**Search over strain along [1-100] under uniaxial stress for a target band gap of WMo3Se8 (P-6m2)**

This search looks for the strain along [1-100] under uniaxial stress at which WMo3Se8 (P-6m2) reaches a band gap of 0.916 eV, within 0.005 eV. I ran the calculations with GFN1-xTB in tblite. I can only run calculations at the following settings: -1, -0.5, 0, +0.5 and +1 %.

The first run, at +0.5 %, gave 0.945 eV. With the value too high and only one run done, I chose −0.5 % as a probe. It gave 1.009 eV. From a straight line through the last two runs I expected the target near +0.95 %. The run at +1 %, the nearest setting, gave 0.914 eV. The result lies within the tolerance of the target, so no further runs are needed.